To find the biaxial strain in its plane at which ZrS2 (single layer) had a maximum zone-centre phonon frequency without LO shift of 340 cm⁻¹, within 1 cm⁻¹, a series of LDA calculations was run in GPAW. Runs were possible at -1.5, -0.75, 0, +0.75 and +1.5 % and at no intermediate or further settings.

A first run was made at 0 % and gave 345 cm⁻¹. Too high a value had been obtained, and with only one run the direction was unclear. At +0.75 %, the second run gave 340 cm⁻¹. The search was therefore finished, having reached 340 cm⁻¹ within the tolerance.